We look for a crystal among 12 crystals of space group R3m whose mean nearest-neighbour distance is 1.977 Å, to within 0.030 Å. Each candidate is calculated separately with r2SCAN, using VASP.

We already know the mean atomic mass of all candidates, as listed here.

| candidate | mean atomic mass (u) |
|---|---|
| V6Bi3Sb | 105.4 |
| In4As3P | 89.4 |
| Si2Ge3Sn2C | 65.4 |
| Nb2Cd3Sb3P | 102.1 |
| AlCu2Pt | 87.3 |
| Hg7Se3S4 | 126.4 |
| Al7Sb3P4 | 48.4 |
| ZrNbPb2O6 | 69.5 |
| Cd5Te4Se | 115.1 |
| NbSiC2 | 36.3 |
| ZrTiC | 50.4 |
| VSi4C5 | 22.3 |

To guide the choice, we rely on a trend seen in earlier results for crystals of space group R3m: where the mean atomic mass is higher, the mean nearest-neighbour distance is mostly larger as well. The first candidate is Hg7Se3S4. Its mean nearest-neighbour distance comes out as 2.598 Å. That is too high, so a crystal with a lower mean atomic mass is next: ZrTiC, with a mean atomic mass of 50.4 u. It gives 2.184 Å. The value exceeds the target. A candidate with a lower mean atomic mass is VSi4C5 (22.3 u), and its result is 1.890 Å. The last two results, on a straight line, point to a mean atomic mass of roughly 30.6 u. Among those left, NbSiC2 is closest (36.3 u). Result: 1.960 Å. This crystal is therefore the one we were looking for, and the search ends after four runs.